Which biaxial strain in the (001) plane gives NbAlO4 (Cmmm) a minimum direct gap of 1.410 eV? The tolerance is 0.005 eV. Runs with PBE in VASP 6.6.1 settle this. Each run must use one of the settings -1, 0, +1 and +2 %.

Run one is at 0 %. It gives 1.440 eV. The result is too high. A second point is needed to find the direction. At +2 % the value is 1.383 eV.

A straight line through the two latest points reaches the target at roughly +1.1 %. The setting +1 % comes closest. The run there gives 1.407 eV. This is close enough to the target. No further runs are needed.